We look among 14 crystals of two elements for one with a shear modulus of 221.96 GPa, within 6.00 GPa. The candidates are calculated one after the other with RPBE, using VASP. Earlier calculations give the mean nearest-neighbour distance for every candidate, as set out in the following table.

```
candidate           mean nearest-neighbour distance (Å)
TiN (rock salt)                                  2.1382
YS (rock salt)                                   2.7856
SnTe (rock salt)                                 3.2378
GaP (zinc blende)                                2.4036
GeTe (rock salt)                                 3.0366
NbP (I4_1md)                                     2.5591
SnC (zinc blende)                                2.2184
GaAs (zinc blende)                               2.5149
WN2 (P-6m2)                                      1.6551
ZnCu (CsCl type)                                 2.6035
Si3Sn5 (P-43m)                                   2.7016
ZrN (rock salt)                                  2.3097
ScN (rock salt)                                  2.2761
SnO2 (rutile)                                    2.1002
```

Within crystals of two elements, earlier calculations suggest that a larger mean nearest-neighbour distance usually comes with a lower shear modulus. That tendency guides which candidate is tried next. For the first candidate, GaP, the shear modulus comes out at 49.71 GPa. That is too low, so the next candidate is a crystal with a smaller mean nearest-neighbour distance: WN2, whose mean nearest-neighbour distance is 1.6551 Å. It gives 224.06 GPa. This crystal is therefore the one we were looking for, and no further candidates need checking.